**CdS (wurtzite): search over pressure for a target volume per atom**

I want to find the pressure at which the volume per atom of CdS (wurtzite) reaches 24.914 Å³, within 0.080 Å³, using rev-vdW-DF2 calculations in CP2K 2026.2. My runs have to be done at one of 0, 1, 2, 3 and 4 GPa.

First setting tried: 2 GPa. Result: 25.306 Å³. Result is too high. From physics, pressure lowers the volume per atom. Next I ran 4 GPa, and it gave 24.567 Å³. A straight line through the last two runs reaches the target at about 3.1 GPa. The nearest setting available is 3 GPa, which gives 24.922 Å³. That matches 24.914 Å³ within tolerance. Done.